This search looks for the thickness of a film with (10-10) faces at which MnPdTe2 (P-3m1) has a work function of 4.70 eV, within 0.01 eV. Each run uses PBEsol in VASP. Runs are available only at 3.6, 7.1, 10.7 and 14.3 Å.

The first setting is 10.7 Å. It gives 4.80 eV.

The result is too high. To learn the direction, a second run is made at 3.6 Å. It gives 4.67 eV.

Since the target is between the results at 3.6 Å and 10.7 Å, the next run is at 7.1 Å. It gives 4.70 eV.

This is within the tolerance of the target, so the search stops.